Worked example: the share of Cd replaced by Hg at which CdTe (zinc blende) reaches a given lattice parameter a

At what share of Cd replaced by Hg does the lattice parameter a of CdTe (zinc blende) reach 6.658 Å, to within 0.002 Å? We answer this with calculations using PET-OMat-S in UPET 0.3.1. The settings at which a run can be made are 0, 25, 50, 75 and 100 %, and none besides.

Starting at 25 %, the result is 6.636 Å.

The result falls short of the target, and one run gives no sense of direction, so the next trial is at 0 %. It returns 6.627 Å.

A linear estimate from the last two runs puts the target at roughly 86 %. The nearest setting we can use is 75 %, and there the result is 6.658 Å.

This lies within the tolerance, so we are finished after three runs.